Which of 11 sheets that contain tungsten has an in-plane Young's modulus of 74.4 N/m, to within 3.0 N/m? The in-plane Young's modulus is calculated with PBEsol in the unnamed plane-wave code, one candidate at a time. The following table lists the mean nearest-neighbour distance of the candidates, as found in earlier calculations.

```
candidate   mean nearest-neighbour distance (Å)
TiW2Te3Se3                                2.592
W3TeSe5                                   2.543
NbWTe4                                    2.728
Zr2VWS8                                   2.421
WO2                                       2.033
NbWSe4                                    2.536
NbWS4                                     2.410
ZrW2MoSe8                                 2.539
WSe2                                      2.523
ZrWSe4                                    2.566
Ti2WTe3Se3                                2.582
```

Earlier results for sheets that contain tungsten show that those with a larger mean nearest-neighbour distance mostly have a lower in-plane Young's modulus. We use this to guide the choice. We begin with WSe2, and its in-plane Young's modulus is found to be 125.6 N/m. That is too high, so we turn to a crystal with a larger mean nearest-neighbour distance: TiW2Te3Se3, whose mean nearest-neighbour distance is 2.592 Å. It gives 70.1 N/m. A linear estimate from the last two results points to a mean nearest-neighbour distance of roughly 2.587 Å. Among those not yet tried, Ti2WTe3Se3 lies nearest with 2.582 Å, and we obtain 59.1 N/m. The value for Ti2WTe3Se3 lies further from the target than before. The mean nearest-neighbour distance is evidently not all that counts, and we proceed. To bring the value up, we move to NbWSe4, whose mean nearest-neighbour distance of 2.536 Å is smaller. Its result is 98.1 N/m. The straight line through the last pair of results reaches the target at a mean nearest-neighbour distance of about 2.564 Å. We therefore take ZrWSe4, whose mean nearest-neighbour distance is 2.566 Å, and find 76.3 N/m. This is the crystal we were looking for, so the search ends here.